### Finding the biaxial strain in the (11-20) plane that gives Zn5CdTe5Se (P3m1) the desired volume per atom

This section follows a search for the biaxial strain in the (11-20) plane that brings the volume per atom of Zn5CdTe5Se (P3m1) to 28.28 Å³, with a tolerance of 0.04 Å³, based on PET-OMAD-S runs in UPET. Runs are available at 0, +0.8, +1.6 and +2.4 % and at no other settings, which means the setting in question can only be one of these.

The search begins at 0 %, where the result is 28.04 Å³. It is known that stretching a crystal usually gives it more volume. With the current value too low, this pointed the search toward +0.8 %, and the run there gave 28.30 Å³.

This lies within the tolerance, so the search ends here after two runs. Interpolated between the runs, the setting for exactly 28.28 Å³ comes to about +0.738 %.